From 17 crystals that contain cobalt, a crystal is to be identified whose mean nearest-neighbour distance is 2.6839 Å, within 0.0200 Å. The mean nearest-neighbour distance is obtained one candidate at a time from PBE calculations in Quantum ESPRESSO.

The mean atomic mass is known for every candidate and is given in the following table.

```json
[
  {"candidate": "Co2AgRu", "structure": "P3m1", "mean atomic mass (u)": 81.7},
  {"candidate": "CoO", "structure": "Cmc2_1", "mean atomic mass (u)": 37.5},
  {"candidate": "V6CoNi", "structure": "Pm-3", "mean atomic mass (u)": 52.9},
  {"candidate": "CoRh", "structure": "P4/mmm", "mean atomic mass (u)": 80.9},
  {"candidate": "CoNiPt2", "structure": "Pmm2", "mean atomic mass (u)": 126.9},
  {"candidate": "MnCoPtRu", "structure": "P4mm", "mean atomic mass (u)": 102.5},
  {"candidate": "CoSi2", "structure": "fluorite", "mean atomic mass (u)": 38.4},
  {"candidate": "Mn2GaCoN", "structure": "P4/mmm", "mean atomic mass (u)": 50.5},
  {"candidate": "Co2Ni6Pd3Pt", "structure": "Pmm2", "mean atomic mass (u)": 82.0},
  {"candidate": "FeCoPt2", "structure": "Cmmm", "mean atomic mass (u)": 126.2},
  {"candidate": "Co3Ni3Cu2", "structure": "R-3m", "mean atomic mass (u)": 60.0},
  {"candidate": "CoNiMoSi6", "structure": "I4mm", "mean atomic mass (u)": 42.5},
  {"candidate": "CoRu2Mo", "structure": "P-6m2", "mean atomic mass (u)": 89.3},
  {"candidate": "FeCo3Ni3Pt", "structure": "P4mm", "mean atomic mass (u)": 75.5},
  {"candidate": "CoSi", "structure": "rock salt", "mean atomic mass (u)": 43.5},
  {"candidate": "Co3Mo", "structure": "Cu3Au type", "mean atomic mass (u)": 68.2},
  {"candidate": "Al3Co", "structure": "P-3m1", "mean atomic mass (u)": 35.0}
]
```

Among crystals that contain cobalt, a higher mean atomic mass has in earlier results mostly gone with a larger mean nearest-neighbour distance, and the search is guided accordingly.

1. The first crystal calculated is MnCoPtRu, with a result of 2.5783 Å.
2. The value is too low. Taking FeCoPt2 next, whose mean atomic mass is 126.2 u and thus higher, gives 2.6800 Å.

This lies within the tolerance, and the crystal is accordingly the one sought.